**Target in-plane stress for Ti4CN (I-4m2): a search over the biaxial strain in the (001) plane**

This section describes how I searched for the biaxial strain in the (001) plane at which the in-plane stress of Ti4CN (I-4m2) equals 1.929 GPa within 0.500 GPa, with calculations at the PBEsol level in Quantum ESPRESSO 7.5. Only -1, -0.5, +0.5 and +1 % can be used as settings.

I started at -1 %, which gives -4.911 GPa.
The value so far is too low. Since more stretching needs more tensile stress, I moved to -0.5 %, which gave -2.418 GPa.
A straight line through the last two runs reaches the target at about +0.37 %. The nearest available setting is +0.5 %, which gives 2.267 GPa.
This falls within the tolerance, which ends the search after three runs.